The mean nearest-neighbour distance of YB2 (P6/mmm) depends on the biaxial strain in the (0001) plane. Using PBEsol in the unnamed plane-wave code, we search for the setting that brings it to 2.14 Å, within 0.01 Å. The setup permits calculations at -3.6, -2.4, -1.2 and 0 %, and no other values can be chosen.

The run at 0 % serves as a starting point and gives 2.16 Å. The value obtained so far is too high. Since stretching a crystal usually moves its atoms apart, the next run uses -2.4 %, which gives 2.12 Å. According to a straight line through the last two points, the target lies at roughly -1.2 %. At -1.2 %, the nearest available setting, the value is 2.14 Å. This agrees with the target of 2.14 Å within the tolerance, which concludes the search after three runs.